The question addressed here is at which pressure the lattice parameter a of Ge5Sn (Cm) reaches 15.0065 Å, within 0.0070 Å, and it is answered by LDA calculations in CP2K. Calculations are available only at 0, 0.5, 1, 1.5 and 2 GPa, so the answer can be given only in terms of these settings.

At 0 GPa, the initial run produces 15.0745 Å.

The value obtained so far is too high, and since pressure usually shortens the lattice parameters, the next run was placed at 0.5 GPa, which gave 15.0382 Å.

A linear estimate based on the last two runs puts the target near 0.94 GPa. Since the closest setting available is 1 GPa, the run is made there, with a result of 15.0032 Å.

Since this agrees with the target of 15.0065 Å within the tolerance, no further runs are needed.